### Crystals that contain antimony screened for a target Debye temperature

Among 12 crystals that contain antimony, one with a Debye temperature of 285 K to within 7 K was sought. Candidates were calculated one at a time with PET-OMat-S in UPET. For each candidate, the known mean atomic mass is given in the following table.

| candidate | structure | mean atomic mass (u) |
|---|---|---|
| GaInSb2 | R3m | 107 |
| In6SbP5 | P3m1 | 80 |
| Ni3Sn2BiSb | Cm | 106 |
| Ga4In2Sb3As3 | P3m1 | 92 |
| B2SbP | P-4m2 | 44 |
| Al3SbAsP | C222_1 | 51 |
| BaMg2PbSb | Pmm2 | 103 |
| Y3Sc3FeSb2 | Amm2 | 78 |
| Mg6AgSb | Amm2 | 47 |
| AlBSbAs | Pmm2 | 59 |
| Li4Ag2BiSb | P-4m2 | 72 |
| In5Sb2As2P | R3m | 100 |

In earlier results for crystals that contain antimony, a higher mean atomic mass usually came with a lower Debye temperature. Candidates were selected with this in mind.

The search opens with GaInSb2, whose Debye temperature comes out at 202 K. Since the value falls short, a candidate with a lower mean atomic mass comes next. That is Ga4In2Sb3As3 (92 u), which gives 243 K. A straight line through the last two results puts the target at a mean atomic mass of about 77 u. Of the remaining candidates, Y3Sc3FeSb2 comes nearest (78 u) and gives 287 K. This crystal is therefore the one sought, and the search ends here.